# Biaxial strain in the (001) plane required for a target mean nearest-neighbour distance in NiGe (Pnma)

Calculations with PBE in VASP were used to find the biaxial strain in the (001) plane at which the mean nearest-neighbour distance of NiGe (Pnma) came to 2.3503 Å, to within 0.0007 Å. Runs were available for -0.75, 0, +0.75 and +1.5 %, and only for these.

At 0 %, the starting point, the result was 2.3549 Å. The value so far was too high. Because stretching a crystal usually moves its atoms apart, the next run used -0.75 %, which gave 2.3504 Å. The result lay within the tolerance of the target, so no further runs were made.